**Screening crystals of space group P3m1 for a target volume per atom**

Among 16 crystals of space group P3m1, I am looking for one with a volume per atom of 21.852 Å³, within 0.600 Å³. I calculate the volume per atom one candidate at a time with LDA in GPAW 26.7.0.

The mean atomic mass of each candidate is already known and is listed below.

| candidate | mean atomic mass (u) |
|---|---|
| AuPdSnSb | 136.0 |
| AlInSbAs | 84.6 |
| Ga3In2AuBi6 | 157.5 |
| MgZnSeS | 50.2 |
| AlH2N | 10.8 |
| Cd3Te2Se | 111.9 |
| Al2GaAsP2 | 43.4 |
| TaNbWP3 | 91.8 |
| NbWSe2S2 | 83.1 |
| ZnBeS2 | 34.6 |
| Zn4TeSeS2 | 66.5 |
| Ge2Pb3C | 129.8 |
| In4TeSeS2 | 91.2 |
| WMoTe2S2 | 99.9 |
| BeCdHgSe3 | 93.2 |
| Ge7Sn | 78.4 |

For crystals of space group P3m1, the volume per atom is mostly larger where the mean atomic mass is higher, according to earlier results. This guided my choice.

Starting with Al2GaAsP2, I get 20.820 Å³ for the volume per atom. Since the result is too low, I moved to MgZnSeS, whose mean atomic mass is higher at 50.2 u. The result is 21.623 Å³. This crystal meets the target of 21.852 Å³, and I stopped the search here.